A transverse speed of sound of 2.78 km/s, to within 0.09 km/s, is wanted from among 15 crystals that contain niobium. The transverse speed of sound is worked out in UPET 0.3.1 with PET-OMAD-S, one crystal at a time.

Values of mean nearest-neighbour distance for the candidates come from earlier calculations and are given below.

| candidate | structure | mean nearest-neighbour distance (Å) |
|---|---|---|
| Nb3Mo | Fm-3m | 2.798 |
| NbWMoSi6 | Fmm2 | 2.611 |
| NbP | WC type | 2.525 |
| TaNb3BiAsP2 | Pm | 2.572 |
| TaNbC2 | P4/nmm | 2.202 |
| TaNbRu2 | P4/mmm | 2.692 |
| TaNbRuW | F-43m | 2.742 |
| Nb2VB6 | R-3m | 1.956 |
| NbMo2B6 | R-3m | 1.959 |
| Ta3NbSiC3 | Immm | 2.228 |
| Ta2Nb2TeC2S | Pmn2_1 | 2.364 |
| Zr3Ta2Nb2N7 | R3m | 2.206 |
| TaNbSb2 | Pc | 2.768 |
| TiTaNbCN2 | Pm | 2.088 |
| Nb6GaSb | P-4m2 | 2.642 |

Among crystals that contain niobium, a larger mean nearest-neighbour distance has mostly gone with a lower transverse speed of sound in earlier results. The search uses this as a guide, within crystals that contain niobium. For Zr3Ta2Nb2N7, the first candidate, the transverse speed of sound is 3.61 km/s. Above the target, so the search moves to a larger mean nearest-neighbour distance. NbP, with 2.525 Å, gives 3.91 km/s. Against the rule of thumb, NbP ends up further from the target. Clearly mean nearest-neighbour distance is not the only factor. The search goes on. Since the value is too high, Nb3Mo is chosen for its larger mean nearest-neighbour distance of 2.798 Å. Its result is 1.99 km/s. On a linear estimate the target needs a mean nearest-neighbour distance of about 2.686 Å. Among the remaining candidates, TaNbRu2 is closest at 2.692 Å. Its result is 2.44 km/s. A straight line through the last two results puts the target at a mean nearest-neighbour distance of about 2.612 Å. Of those left, NbWMoSi6 comes nearest (2.611 Å) and gives 4.45 km/s. Joining the last two points with a straight line gives a mean nearest-neighbour distance near 2.678 Å. Nb6GaSb, with 2.642 Å, is nearest among the rest and gives 2.71 km/s. The crystal matches the target of 2.78 km/s, so no further crystals need checking.